This part of the data set records a search for the biaxial strain in the (001) plane that brings the volume per atom of NiPd2PtGe4 (Pm) to 14.885 Å³, to within 0.030 Å³, using calculations with PBEsol in the unnamed code. Because runs are possible only at -4.5, -3, -1.5 and 0 %, any setting outside this list lies beyond what the data set can address.

Starting at 0 %, the value obtained is 15.255 Å³. The result up to here was too high. Given that stretching a crystal usually gives it more volume, the appropriate next setting was -3 %, and it gave 14.875 Å³. With 14.875 Å³ at -3 %, the target is met, after two runs in total.